I searched for the pressure that gave TiSnPb2O6 (P4/mmm) a density of 9.062 g/cm³ within 0.010 g/cm³, calculating each setting with PBEsol in VASP 6.6.1. I was limited to runs at 0, 2, 4 and 6 GPa, so no intermediate settings were tried.

The first run, at 2 GPa, gave 8.872 g/cm³. With the result too low, I used the fact that pressure raises the density to pick the side of the next step. 4 GPa gave 8.967 g/cm³. From a linear estimate based on the last two runs, the target lay at about 6.0 GPa. I used 6 GPa, the nearest setting available, and got 9.058 g/cm³. The result was within the tolerance, which ended the search after three runs.